The lattice parameter a of LaCd (CsCl type) depends on the share of La replaced by Y. We look for the share of La replaced by Y that gives 5.2878 Å, within 0.0100 Å. For this we run PET-MAD-S 1.6 calculations in UPET. Settings in between cannot be run. The allowed settings are 0, 33.3, 66.7 and 100 %.

A first run at 0 % gives 5.5430 Å. The first run used the setting at one end of the range, and its result was too high. Only settings on one side of it are left. The next run uses 33.3 %. It gives 5.4499 Å. A straight line through the last two runs reaches the target at about 91 %. The nearest available setting is 100 %. It gives 5.2865 Å. This result matches 5.2878 Å within the tolerance. So the search is complete.